The pressure at which La2InAgSb4 (P-4m2) reaches a target lattice parameter c

The task: find the pressure at which La2InAgSb4 (P-4m2) has a lattice parameter c of 11.264 Å, to within 0.030 Å. We compute with PBE in VASP. Runs are possible at 0, 1.5, 3 and 6 GPa, and at no other setting.

At 3 GPa, the first calculation yields 10.898 Å. The current result is too low. We use the fact that pressure usually shortens the lattice parameters and choose 0 GPa as the next setting. This run gives 11.267 Å. The result meets the target 11.264 Å within the tolerance, and we stop here after two runs.